# Setting the mean nearest-neighbour distance of LiMg2Pt (Heusler) by biaxial strain in the (001) plane

For LiMg2Pt (Heusler), we look for the biaxial strain in the (001) plane that brings the mean nearest-neighbour distance to 2.7976 Å, to within 0.0007 Å, using PBE calculations in SIESTA. For this, the options are -1, -0.5, 0, +0.5 and +1 %, with nothing outside that list.

First up is 0 %, giving 2.7908 Å. +0.5 % comes next, because the value is too low and stretching a crystal usually moves its atoms apart. This run gives 2.7938 Å.

A straight line through the last two runs reaches the target at about +1.13 %. The nearest available setting is +1 %, which gives 2.7979 Å. That falls within tolerance, which finishes the search in three runs.